Matching a target surface energy within a set of films with (10-10) faces that contain silver

Which of 8 films with (10-10) faces that contain silver has a surface energy of 0.651 J/m², within 0.009 J/m²? Candidates are calculated one after another with EAM, run in LAMMPS 22 Jul 2025. Earlier calculations give the following values of mean nearest-neighbour distance for the candidates.

| candidate | crystal structure | film | mean nearest-neighbour distance (Å) |
|---|---|---|---|
| AlAg(10-10) | R-3m | 4.2 Å | 2.7697 |
| Ag2Pd7(10-10) | P-31m | 8.3 Å | 2.6875 |
| Ag2Au7(10-10) | P-31m | 8.6 Å | 2.7483 |
| CoAg(10-10) | R-3m | 4.6 Å | 2.5202 |
| AgAu(10-10) | R-3m | 6.8 Å | 2.7684 |
| Cu2Ag(10-10) | P-3m1 | 11.7 Å | 2.5407 |
| Ag(10-10) | P6_3/mmc | 7.6 Å | 2.8569 |
| NiCu2Ag(10-10) | P-3m1 | 6.9 Å | 2.5328 |

Earlier results for films with (10-10) faces that contain silver show that those with a larger mean nearest-neighbour distance mostly have a lower surface energy. This was used to guide the choice. The search starts with AlAg(10-10), for which a surface energy of 1.145 J/m² is obtained. Since the last value exceeds the target, a candidate with a larger mean nearest-neighbour distance is chosen. Ag(10-10) (2.8569 Å) gives 0.655 J/m². The target of 0.651 J/m² is met by this crystal. The search is complete after two runs.